## Biaxial strain in the (100) plane as a control on the band gap of SiGeN2O (P2_1)

Using PBE in GPAW 26.7.0 with local orbitals, the biaxial strain in the (100) plane is varied until the band gap of SiGeN2O (P2_1) lies within 0.02 eV of 3.48 eV. The available settings were limited to 0, +0.75, +1.5 and +2.25 %.

The search begins at 0 %, with a result of 3.61 eV. With the first setting already at the limit of the range and its result too high, every remaining candidate lies on one side. Next in line is +1.5 %, with a result of 3.37 eV. According to a straight line through the two latest runs, the target should be met near +0.81 %. The nearest setting, +0.75 %, gives 3.49 eV. This is within the tolerance, and the search ends after three runs.